Locating a target mean nearest-neighbour distance among crystals that contain indium

One at a time, candidates from 12 crystals that contain indium are calculated with PBE in VASP 6.6.1 until one shows a mean nearest-neighbour distance of 2.8114 Å, within 0.0300 Å. Below, each candidate is listed with its mean atomic mass, which is already known.

\begin{tabular}{lr}
\hline
candidate & mean atomic mass (u) \\
\hline
Al2GaInSb2As2 (Pm) & 78.98 \\
In6Sb3As2P (P31m) & 102.92 \\
ScGa2InN4 (Pm) & 44.41 \\
KIn9Co2 (P6/mmm) & 99.20 \\
In2HgS4 (spinel) & 79.78 \\
ScAl2InN4 (P1) & 33.72 \\
In3Ni8Bi (P-6m2) & 85.25 \\
AlIn5P6 (P-4m2) & 65.58 \\
ZrInCoAu (P4mm) & 115.49 \\
Sc5InN6 (P2/m) & 35.30 \\
ScInPd2 (Heusler) & 93.15 \\
InNi2Sn (Heusler) & 87.73 \\
\hline
\end{tabular}

Earlier results for crystals that contain indium show that those with a higher mean atomic mass mostly have a larger mean nearest-neighbour distance. This relation guides the choice among the candidates.

For In6Sb3As2P, the first candidate, the calculated mean nearest-neighbour distance is 2.6934 Å.

This is too low, so a crystal with a higher mean atomic mass comes next: ZrInCoAu, with a mean atomic mass of 115.49 u. It gives 2.7900 Å.

The value matches 2.8114 Å within the tolerance, so this is the crystal sought.